## Finding the biaxial strain in the (001) plane at which AgHgAsS3 (Cc) reaches a target density

At which biaxial strain in the (001) plane does the density of AgHgAsS3 (Cc) reach 5.55 g/cm³, within 0.01 g/cm³? Calculations with PBE in VASP 6.6.1 are used to find it. No settings other than -1, -0.5, 0, +0.5 and +1 % can be run.

A first calculation at 0 % yields 5.61 g/cm³.

The current value is too high. Since stretching a crystal usually lowers its density, the next run uses +0.5 %, which gives 5.58 g/cm³.

From the last two runs, a linear estimate gives roughly +1.00 %. The closest setting that can be used is +1 %. It yields 5.55 g/cm³.

This is within the tolerance, and the search ends after three runs.

All runs described above are listed below in the order in which they were made.

| strain (%) | density (g/cm³) |
|---|---|
| 0 | 5.61 |
| 0.5 | 5.58 |
| 1 | 5.55 |